Selecting one of the crystals of three elements by its maximum zone-centre phonon frequency without LO shift

The search covers 14 crystals of three elements. The goal is a maximum zone-centre phonon frequency without LO shift of 368.69 cm⁻¹, within 30.00 cm⁻¹. Each candidate is calculated in turn with PET-MAD-S 1.6 in UPET 0.3.1.

Earlier calculations provide the volume per atom of every candidate. The table shows them.

| candidate | volume per atom (Å³) |
|---|---|
| ZnCd4Te5 (Imm2) | 33.75 |
| Ag2BrF (Amm2) | 19.67 |
| Ta3VC4 (Pm-3m) | 10.66 |
| Cu2HN (R3m) | 9.46 |
| Nb4AsP3 (Cm) | 16.37 |
| GaIn3Sb4 (Cm) | 33.42 |
| CaHgCl3 (R3c) | 28.53 |
| ZrIrSi2 (Pmn2_1) | 15.38 |
| HgPbS2 (P3m1) | 30.74 |
| SiPb2C (Pmm2) | 24.35 |
| Tl5CuSe8 (P-42m) | 29.42 |
| Cd4HgTe5 (I-4) | 35.26 |
| Ca3PbO (Pm-3m) | 22.71 |
| TiTa2Si2 (P4/mbm) | 15.29 |

Among crystals of three elements, those with a larger volume per atom mostly have a lower maximum zone-centre phonon frequency without LO shift. Earlier results show this. The search uses it. The search starts with TiTa2Si2, whose maximum zone-centre phonon frequency without LO shift is 473.15 cm⁻¹. The result is above the target, so a crystal with a larger volume per atom comes next. This is Nb4AsP3, with 16.37 Å³. Its result is 376.22 cm⁻¹. Its value meets the target of 368.69 cm⁻¹. This is the crystal that was looked for.